The aim is the share of Y replaced by In at which YN (rock salt) has a density of 5.8 g/cm³ (tolerance 0.1 g/cm³). Runs were done with PET-OMat-S in UPET 0.3.1. Only 0, 25, 50, 75 and 100 % can be run, and nothing in between.

The initial calculation at 75 % gives 7.5 g/cm³.

That is too high, and one run does not show which direction helps, so I ran 25 % as well: 6.3 g/cm³.

The last two runs, joined by a straight line, reach the target at roughly 4 %. At 0 %, the nearest possible setting, the result is 5.8 g/cm³.

The target was 5.8 g/cm³, and this result is within the tolerance, which ends the search.